# Finding the biaxial strain in the (001) plane at which MnCoNiPd (Pmmm) reaches a target density

Problem: for MnCoNiPd (Pmmm), which biaxial strain in the (001) plane brings the density to 9.623 g/cm³ within 0.010 g/cm³? Each trial is a PBEsol calculation in VASP. We may compute the crystal at -1, -0.5, 0, +0.5 and +1 % and at no other setting.

We begin at 0 % and obtain 9.678 g/cm³.

The value is too high. We know that stretching a crystal usually lowers its density, so +0.5 % is the setting to try, and it yields 9.629 g/cm³. The result meets the target 9.623 g/cm³ within the tolerance, so no further run is needed.